## Identification of a crystal with a specified bulk modulus among crystals of four elements

A bulk modulus of 134.48 GPa, within 6.00 GPa, is the target of this search among 14 crystals of four elements. For each candidate, the bulk modulus is obtained from a separate PET-OMat-S+D3(BJ) calculation in UPET. The volume per atom of each candidate, known from earlier calculations, is listed below.

| candidate | volume per atom (Å³) |
|---|---|
| Bi4AsTe4Br (C2/m) | 31.999 |
| Bi3SbS4Br4 (Pm) | 26.695 |
| Al5Ga3Sb7As (P1) | 28.235 |
| InAgHg2Te4 (I-42m) | 34.330 |
| Ti2NbVO8 (Cm) | 12.672 |
| InBi3Te3Se3 (R3m) | 30.047 |
| Zn2CdTe2Se (I-4m2) | 28.245 |
| BiSb3S4Br4 (Pm) | 26.325 |
| Bi6Te3SeS5 (Cm) | 28.352 |
| Al2Ga5InAs8 (Cm) | 23.564 |
| GeSn2Se5S (Cm) | 24.139 |
| Zr3HfSi4S4 (I4mm) | 16.450 |
| Zn2BeSeS2 (P3m1) | 18.616 |
| Y2ScGaN4 (R3m) | 12.347 |

Among crystals of four elements, earlier results show that the bulk modulus is mostly lower where the volume per atom is larger. The candidates are chosen with this in mind. As the first candidate, Bi6Te3SeS5 is calculated, and its bulk modulus comes out as 31.01 GPa. The last result falls short of the target. A candidate with a smaller volume per atom is therefore calculated: Zr3HfSi4S4 (16.450 Å³), which yields 132.41 GPa. The search ends here, since this crystal reaches the target of 134.48 GPa within the tolerance after two runs.